The task: find the biaxial strain in the (001) plane at which the density of FeNiB2 (Pmc2_1) comes to 7.238 g/cm³, within 0.008 g/cm³. The runs use PET-MAD-S 1.6 in UPET. We may pick from 0, +0.75, +1.5 and +2.25 %. No other setting can be run.

Run one is at 0 %. It yields 7.292 g/cm³. Here the result is too high. It is known that stretching a crystal usually lowers its density. Following this, we try +1.5 %. It yields 7.187 g/cm³.

A straight line through the last two runs reaches the target near +0.77 %. The closest available setting is +0.75 %. It gives 7.238 g/cm³. That is close enough to 7.238 g/cm³. The search stops after three runs.